One candidate at a time, calculations with PET-MAD-S 1.6 in UPET determine the maximum zone-centre phonon frequency without LO shift until one of 12 crystals of three elements gives 664 cm⁻¹ within 20 cm⁻¹.

Earlier calculations give the volume per atom of each candidate, as the following table lists.

| candidate | volume per atom (Å³) |
|---|---|
| GeSn3C2 (Imm2) | 21.523 |
| ZrGa3Ir4 (Im-3m) | 15.004 |
| Ta2NbN3 (P-6) | 11.496 |
| Zr5HfN6 (C2/m) | 12.079 |
| LiMgSn (half-Heusler) | 22.047 |
| LaRhSi3 (I4mm) | 17.838 |
| TiWC2 (Pmm2) | 10.537 |
| VMoC2 (R-3m) | 9.660 |
| NaAg4I5 (C2/m) | 29.814 |
| TiVC2 (Pmmm) | 10.188 |
| LiGa2Ge (Heusler) | 17.627 |
| BaZrS3 (P6_3/mmc) | 25.760 |

In earlier results for crystals of three elements, the maximum zone-centre phonon frequency without LO shift is mostly lower when the volume per atom is larger. The candidates are chosen with this in mind.

Starting with NaAg4I5, the search obtains 145 cm⁻¹. Too low. A candidate with a smaller volume per atom follows, namely Zr5HfN6 at 12.079 Å³, and yields 497 cm⁻¹. The result falls short of the target. The search moves to a smaller volume per atom and takes VMoC2 (9.660 Å³), which gives 680 cm⁻¹. This crystal is the one the search looks for, so the search stops here.